### Search of crystals that contain zirconium for a wanted electronic permittivity

It was to be found which of 15 crystals that contain zirconium reaches an electronic permittivity of 2.6, within 0.2. For this, the candidates were calculated one at a time with PBE, using VASP. The band gap of each candidate is known from earlier calculations and is listed below.

| candidate | band gap (eV) |
|---|---|
| BaSrZr2O6 (Fm-3m) | 3.235 |
| Ca2ZrHfO6 (P4/mmm) | 3.433 |
| Zr2SnPbO6 (P4/mmm) | 2.061 |
| Li2ZrAlBO6 (R3m) | 3.135 |
| BaCaZr2O6 (P4/mmm) | 3.227 |
| ZrTiSi2O8 (P3) | 4.118 |
| ZrHfPb2O6 (R3m) | 3.066 |
| BaZrO3 (cubic perovskite) | 3.170 |
| ZrSn3O8 (I-42m) | 1.696 |
| BaSrZr2O6 (Imm2) | 3.455 |
| ZrSi3O8 (P3) | 5.094 |
| Zr3GeO8 (C2/m) | 2.151 |
| BaSrZr2O6 (Amm2) | 3.219 |
| BaSrZr2O6 (I4mm) | 3.253 |
| ZrCoSb (half-Heusler) | 1.056 |

Earlier results for crystals that contain zirconium show that those with a larger band gap mostly have a lower electronic permittivity, and this was used to guide the choice of candidates.

The first candidate taken was BaSrZr2O6 (Amm2), and its electronic permittivity came out as 4.7.

To bring the result down, BaSrZr2O6 (Imm2) was taken next, as its band gap of 3.455 eV is larger. It gave 4.7.

The result exceeded the target, and ZrTiSi2O8, whose band gap was 4.118 eV, was chosen for its larger band gap. It gave 2.6.

The tolerance is met, so this is the crystal that was being looked for.